This search concerns NiPtSi (half-Heusler). We want its minimum optical phonon frequency to come to 216.3 cm⁻¹, within 3.0 cm⁻¹, by choosing the pressure. Each setting is calculated with PBE in VASP 6.6.1. The calculations can be done only at 0, 5, 10, 15 and 20 GPa.

We begin with 20 GPa. This gives 229.0 cm⁻¹. The first run used the setting at one end of the range, and its result was too high. Only settings on one side of it are left. The next run uses 10 GPa. It gives 204.6 cm⁻¹. Draw a straight line through the last two results. It meets the target near 14.8 GPa. The closest setting we can use is 15 GPa, which gives 217.4 cm⁻¹. The value lies within the tolerance. We stop after three runs.